## Finding the strain along [0001] under uniaxial stress that gives Ti2SnC (P6_3/mmc) a chosen mean nearest-neighbour distance

This section follows a search for the strain along [0001] under uniaxial stress at which the mean nearest-neighbour distance of Ti2SnC (P6_3/mmc) equals 2.331 Å within 0.001 Å, using PBEsol in ABINIT 10.8.3. It is worth keeping in mind that the runs are limited to a fixed set of settings, namely -2, -1, 0, +1 and +2 %.

A first calculation at +2 % yields 2.336 Å.

As stretching a crystal usually moves its atoms apart, and the present value is too high, the search moves towards +1 %. With this setting we obtain 2.331 Å. The result therefore meets the target of 2.331 Å within the tolerance, and we end the search.